Using PET-OMAD-S in UPET, I searched for the share of S replaced by Te that gives Li2S (antifluorite) a mean nearest-neighbour distance of 2.61 Å, within 0.02 Å. Only the settings 0, 25, 75 and 100 % can be calculated here.

At 25 %, the first result is 2.51 Å.
As the value is too low and one run leaves the direction open, my second run is at 0 %, with 2.45 Å.
A straight line through the last two runs reaches the target at about 67 %. The nearest available setting is 75 %, which gives 2.62 Å.
With this, the search is done. The result is within the tolerance, and it took three runs.